Search among crystals of space group P4/mmm that contain silver for a target elastic constant C13

Among 10 crystals of space group P4/mmm that contain silver, one with an elastic constant C13 of 59 GPa, within 6 GPa, was sought. Each candidate was calculated in turn with PBEsol in GPAW. Each candidate's formation energy, known from previous calculations, is shown in the table below.

| candidate | formation energy (eV/atom) |
|---|---|
| Al2CoAg | -0.349 |
| LiLaAg2 | -0.096 |
| KAgCl2 | -1.125 |
| AgRu3 | 0.357 |
| AgMo | 0.461 |
| AgRh3 | 0.132 |
| RbAgCl2 | -1.039 |
| InCuAg2 | 0.005 |
| Ag3Au | -0.031 |
| NaAgCl2 | -1.139 |

The choice was guided by earlier results for crystals of space group P4/mmm that contain silver, in which a higher formation energy mostly went with a higher elastic constant C13.

AgRh3 came first and gave an elastic constant C13 of 168 GPa.

Since the value exceeded the target, RbAgCl2, with its lower formation energy of -1.039 eV/atom, was taken next, giving 12 GPa.

Too low, so the search moved to a higher formation energy, choosing Al2CoAg at -0.349 eV/atom. It gave 117 GPa.

The search ended without a match. From the results so far and the rule that guided the search, the wanted crystal was expected to have a formation energy between -1.039 eV/atom and -0.349 eV/atom, but none of the untried candidates fell in that range. The closest result was that of RbAgCl2, at 12 GPa.